Finding the biaxial strain in the (001) plane that gives Al3InAs3N (Cm) the wanted mean nearest-neighbour distance

Using CHGNet 0.3.0 in the chgnet package, we look for the biaxial strain in the (001) plane at which the mean nearest-neighbour distance of Al3InAs3N (Cm) equals 2.207 Å to within 0.001 Å. Keep in mind that calculations are available only at 0, +1, +2 and +3 %, so the answer has to be one of these settings.

We start at 0 % and obtain 2.201 Å.

So far the result is too low. Recall that stretching a crystal usually moves its atoms apart. Following that, we try +2 % next and obtain 2.207 Å.

That is within the tolerance, which ends the search after two runs.